### The biaxial strain in the (0001) plane at which GeSnSeS (R3m) reaches a given volume per atom

The question here is what biaxial strain in the (0001) plane brings the volume per atom of GeSnSeS (R3m) to 22.53 Å³, within 0.04 Å³. Runs with PBEsol in the unnamed plane-wave code are used to find it. Calculations exist at -2, -1, 0, +1 and +2 %. Settings in between were not run.

The first setting tried is 0 %, and the result is 22.81 Å³. We know that stretching a crystal usually gives it more volume. With the value so far too high, the next run is placed at -1 %. It gives 22.61 Å³. Moving further in the same direction, the run at -2 % gives 22.43 Å³. The search ends without a match. Of the available settings, -2 % and -1 % are neighbours, and their results fall on either side of 22.53 Å³. Neither lies within the tolerance. The nearer one is -1 %, at 22.61 Å³. Interpolating linearly between them gives about -1.4 % for the target.